The question was at which share of Al replaced by Ti the lattice parameter a of Al2O3 (R-3c) reached 5.014 Å, within 0.010 Å. I answered it with calculations using SevenNet-0 in SevenNet 0.13.0. I was limited to runs at 0, 25, 50, 75 and 100 %, so no intermediate settings were tried.

The starting point was 100 %, and the run there gave 5.095 Å. The result from the first run, made at an end setting, was too high. Because no setting existed past that end, the search could only continue in one direction, and 50 % gave 5.011 Å. The result was within the tolerance, which ended the search after two runs. By interpolation between the runs, the value of exactly 5.014 Å corresponded to roughly 51.8 %.